CaH2CClO3 (C2/m): biaxial strain in the (001) plane required for a target volume per atom

Calculations with PBEsol in VASP 6.6.1 serve to find the biaxial strain in the (001) plane at which the volume per atom of CaH2CClO3 (C2/m) equals 11.363 Å³ within 0.010 Å³. No settings other than -1.5, -1, -0.5 and 0 % were accessible to the calculations.

The initial run at 0 % yields 11.553 Å³.

The result is too high, and because stretching a crystal usually gives it more volume, the search moves to −0.5 %, where the value is 11.486 Å³.

A straight line through the last two runs reaches the target at about −1.42 %. The nearest available setting, −1.5 %, gives 11.361 Å³.

This lies within the tolerance, and the search ends after three runs.